### Finding the right biaxial strain in the (110) plane for a target volume per atom of Zn4CdS5 (I-4m2)

At what biaxial strain in the (110) plane is the volume per atom of Zn4CdS5 (I-4m2) equal to 21.73 Å³, within 0.02 Å³? We settle this with PBE calculations in VASP 6.6.1. Calculations can be done at 0, +1, +2 and +3 % and at no other settings.

Starting at 0 %, we obtain 21.27 Å³. We are too low at the moment. Recall that stretching a crystal usually gives it more volume. Following that, we try +2 % next, which gives 21.58 Å³. The last two runs, joined by a straight line, point to roughly +3.0 %. We take +3 %, the nearest option, which gives 21.72 Å³. That meets the target, so we stop after three runs.